# Determination of the biaxial strain in the (001) plane at which Si3Ge3SnC (Cm) attains a target density

The biaxial strain in the (001) plane at which the density of Si3Ge3SnC (Cm) reaches 4.42 g/cm³, within 0.01 g/cm³, was sought by calculations at the PBEsol level with VASP. Only the settings -1.5, 0, +1.5 and +3 % can be used for the runs.

Initially, 0 % was used, and 4.59 g/cm³ was obtained. A value that is too high has been obtained up to this point. Since stretching a crystal usually lowers its density, the setting +1.5 % is selected next, and the result is 4.50 g/cm³. A straight line through the last two runs reaches the target at about +2.8 %. The nearest available setting, +3 %, was used next and gave 4.42 g/cm³. This lies within the tolerance, and the search is ended.